Which of these 9 crystals that contain arsenic has a minimum direct gap of 1.0 eV, within 0.1 eV? We find out by calculating one candidate after another with BEEF-vdW in VASP. The table lists the known mean atomic mass of each candidate.

```
candidate	mean atomic mass (u)
SrMg2As2 (P-3m1)	57.2
Al3InAs4 (Amm2)	61.9
MgBeSi2As4 (I-4)	48.6
MgBeGe2As4 (I-4)	59.8
BaBiAsO6 (P312)	57.5
NaBeAs (P6_3/mmc)	35.6
CaBiAsO6 (P312)	46.7
Al5Sb2As3 (Imm2)	60.3
SrBiAsO6 (P312)	51.9
```

Earlier results on crystals that contain arsenic link the two properties. Where the mean atomic mass is higher, the minimum direct gap is mostly smaller, and this guides which candidate to try.

The first run, for SrMg2As2, gives 1.6 eV. The result is above the target, so we move to a higher mean atomic mass. Al3InAs4 has 61.9 u and gives 1.0 eV. That fits, so the search stops with this crystal after two runs.